We look for a crystal among 14 films with (110) faces whose ionisation energy is 4.6 eV, to within 0.1 eV. Each candidate is calculated in turn with HSEsol, using VASP. These calculations start from structures that had previously been relaxed with r2SCAN.

The following table lists the band gap of each candidate, taken from earlier calculations.

```
candidate,crystal structure,film,band gap (eV)
CdSiBi2(110),I-42d,9.2 Å,0.4
GaCuS2(110),I-42d,7.5 Å,2.6
InAgSe2(110),I-42d,4.3 Å,2.8
Ta2O5(110),C2/c,9.1 Å,4.4
InCuSe2(110),I-42d,4.1 Å,2.2
Hf2InPt2Sb(110),I-42d,4.5 Å,0.3
MgSiAs2(110),I-42d,10.5 Å,1.6
CuI(110),zinc blende,19.0 Å,2.7
SiGe(110),zinc blende,"5.9 Å, H-capped",2.1
HfSi2C3(110),Cmc2_1,14.9 Å,1.0
AlAs(110),zinc blende,4.0 Å,2.7
ZnSnSb2(110),I-42d,4.4 Å,1.0
Ga2GeS(110),I-42d,15.8 Å,1.5
PbO2(110),rutile,14.1 Å,0.7
```

The choice of candidates is guided by earlier results for films with (110) faces, in which a larger band gap mostly came with a higher ionisation energy. The first candidate is Ta2O5(110), and its ionisation energy comes out as 7.6 eV. Since the value is too high, the next candidate is Ga2GeS(110), with a smaller band gap of 1.5 eV. Its result is 5.3 eV. Following a straight line through the last two results, the target should lie near a band gap of 0.6 eV. The closest remaining candidate, PbO2(110) at 0.7 eV, gives 8.5 eV. Against expectation, the result for PbO2(110) is further off. The band gap is only a rough guide, and the search proceeds. Since the value is too high, the next candidate is Hf2InPt2Sb(110), with a smaller band gap of 0.3 eV. Its result is 4.2 eV. From a linear estimate through the last two results, the target lies near a band gap of 0.3 eV. The closest remaining candidate is CdSiBi2(110), at 0.4 eV, which gives 4.6 eV. Since this is within the tolerance of the target, no further crystals need to be examined.